Finding the thickness of a film with (11-20) faces that gives CaCu2S2 (P-3m1) a chosen minimum direct gap

For CaCu2S2 (P-3m1), the minimum direct gap depends on the thickness of a film with (11-20) faces. We look for the setting that gives 1.07 eV, within 0.01 eV, using LDA in VASP 6.6.1. Before these calculations, each structure had been relaxed with HSE06. The available settings are limited to 3.8, 7.7, 11.5 and 15.4 Å. Other settings cannot be computed.

We start at 3.8 Å. The result is 1.27 eV. The first setting tried was the outermost one available. The value it produced was too high. Only one direction is left open. The next run uses 11.5 Å and returns 1.03 eV.

The target lies between the results at 3.8 Å and at 11.5 Å. So the next run is at 7.7 Å, between the two. It gives 1.06 eV. The result lies within the tolerance, so no further runs are needed.